**Tuning the minimum direct gap of BaTlSiH (P3m1) through the thickness of a film with (11-20) faces**

The target for BaTlSiH (P3m1) is a minimum direct gap of 0.55 eV, within 0.02 eV. The setting to find is the thickness of a film with (11-20) faces, and PBEsol calculations in SIESTA are used for it. Keep in mind that runs are restricted to 4.5, 6.8, 9 and 11.3 Å.

A first run at 11.3 Å comes out at 0.74 eV. Too high on the first run, at the edge of the range. Only one direction is left to search. With 6.8 Å, the result is 0.56 eV. That matches 0.55 eV within the tolerance, so no more runs are needed.